# Matching a wanted effective hole mass within a set of crystals that contain phosphorus

Which of 11 crystals that contain phosphorus has an effective hole mass of 4.5 mₑ, within 0.1 mₑ? The effective hole mass is calculated for one candidate at a time, with PBEsol in VASP 6.6.1. Earlier calculations report the band gap for all candidates. The values are collected in the following table.

```
candidate          band gap (eV)
Ga4In2As3P3 (P1)             0.6
ScAlP2 (P-4m2)               0.9
AlGa5As3P3 (Cm)              1.0
K4BiPCl12 (R-3m)             0.7
Mg2Ge2SbAs2P (C2)            0.6
LuPO4 (P6_222)               5.3
Al5GaAs3P3 (Cm)              1.3
Al6GaAs6P (Cm)               1.3
LiMgP (Pnma)                 1.4
Al2Ga4AsP5 (P1)              1.4
Al3Ga2As2P3 (R3m)            1.2
```

We choose candidates using a trend in earlier results for crystals that contain phosphorus. In these, the effective hole mass is mostly larger when the band gap is larger.

We start with Al3Ga2As2P3, which gives 0.2 mₑ.

Too low. A crystal with a larger band gap is next. LiMgP has 1.4 eV and gives 0.4 mₑ.

The result is below the target. The next choice is LuPO4, with a larger band gap of 5.3 eV. It gives 4.4 mₑ.

This matches the target of 4.5 mₑ. The search stops with this crystal.